### Screening crystals that contain magnesium by effective hole mass

We have been working through 14 crystals that contain magnesium to find one with an effective hole mass of 1.35 mₑ, within 0.07 mₑ, by calculating the effective hole mass of each candidate in turn with PBE in CP2K 2026.2. The structures used here were relaxed beforehand with PBEsol. The band gap of each candidate is known from earlier calculations and is listed in the table below.

| candidate | band gap (eV) |
|---|---|
| MgCdW2O8 (P2) | 3.168 |
| MgSnPbS3 (I4mm) | 0.456 |
| MgZnCd2O4 (Pm) | 0.538 |
| Mg2HfSnO6 (R3) | 3.537 |
| SrMgHfPbO6 (Pmm2) | 1.479 |
| Mg5SeS4 (R3m) | 2.611 |
| Mg3ScGaO6 (R3m) | 2.684 |
| MgGa2Se2S2 (C2) | 2.236 |
| SrCaMg2O8 (P-1) | 3.071 |
| MgZrO3 (Pnma) | 4.133 |
| MgGeN2 (Pna2_1) | 2.861 |
| MgZn7Te8 (Pm) | 1.334 |
| Mg3Zn3W2N8 (Pm) | 3.026 |
| MgZn3Se4 (Pm) | 1.508 |

Earlier results for crystals that contain magnesium show that those with a larger band gap mostly also have a larger effective hole mass, and this was used to guide the choice of candidates. The first candidate was Mg2HfSnO6, whose effective hole mass came out as 1.86 mₑ. Since the value lay above the target, the next candidate was Mg3ScGaO6, which has a smaller band gap of 2.684 eV, and its calculation returned 1.25 mₑ. From a linear estimate based on the last two results we expected the target near a band gap of 2.824 eV, so we took MgGeN2, the closest remaining candidate at 2.861 eV, and obtained 0.57 mₑ. With MgGeN2, the result moved away from the target instead of toward it, a reminder that the band gap does not decide everything. The search continued. Since the value lay below the target, the next candidate was SrCaMg2O8, which has a larger band gap of 3.071 eV, and its calculation returned 1.40 mₑ. With this result the sought crystal had been found, and no further candidates were examined.